Comparing films with (11-20) faces against a target surface energy

Which of 13 films with (11-20) faces has a surface energy of 0.74 J/m², within 0.08 J/m²? The surface energy is calculated for one candidate at a time, with PET-OMAD-S in UPET. The table lists the mean nearest-neighbour distance of each candidate, taken from earlier calculations.

\begin{tabular}{lrrr}
\hline
candidate & crystal structure & film & mean nearest-neighbour distance (Å) \\
\hline
Mg3HgSeS3(11-20) & P3m1 & 10.3 Å & 2.43 \\
MoSiC2(11-20) & R3m & 4.7 Å & 1.86 \\
InP(11-20) & wurtzite & 8.4 Å & 2.52 \\
Sc3InN4(11-20) & R-3m & 4.9 Å & 2.16 \\
Cd2SeS(11-20) & P3m1 & 8.6 Å & 2.51 \\
MgBe2As2(11-20) & P-3m1 & 3.8 Å & 2.30 \\
NaLiCl2(11-20) & R-3m & 9.4 Å & 2.51 \\
Hg5Te3Se2(11-20) & R3m & 4.5 Å & 2.65 \\
Pb2SeS(11-20) & R-3m & 4.2 Å & 2.73 \\
B2PN(11-20) & R3m & 7.2 Å & 1.63 \\
ScGaN2(11-20) & P3m1 & 6.7 Å & 1.93 \\
AlInSbN(11-20) & P3m1 & 9.7 Å & 2.11 \\
WN(11-20) & WC type & 7.2 Å & 2.12 \\
\hline
\end{tabular}

Earlier results indicate that, for films with (11-20) faces, the surface energy is mostly lower where the mean nearest-neighbour distance is larger. The choice of candidates follows this pattern. For NaLiCl2(11-20), the first candidate, the calculated surface energy is 0.33 J/m². Since the value is too low, we turn to MgBe2As2(11-20), with a smaller mean nearest-neighbour distance of 2.30 Å. The result is 0.69 J/m². That matches the target of 0.74 J/m², so this is the crystal that was sought.